Tuning the density of CsHgF3 (cubic perovskite) by pressure

At which pressure does the density of CsHgF3 (cubic perovskite) come to 6.78 g/cm³, within 0.05 g/cm³? Calculations with PBEsol in Quantum ESPRESSO 7.5 answer this. Runs are available only at the following settings: 0, 2.5, 5 and 10 GPa.

The first run, at 2.5 GPa, gives 7.04 g/cm³.

So far the result is too high. It is known that pressure raises the density, which points the search toward 0 GPa. That run gives 6.77 g/cm³. This result is close enough to the target of 6.78 g/cm³, and the search stops after two runs.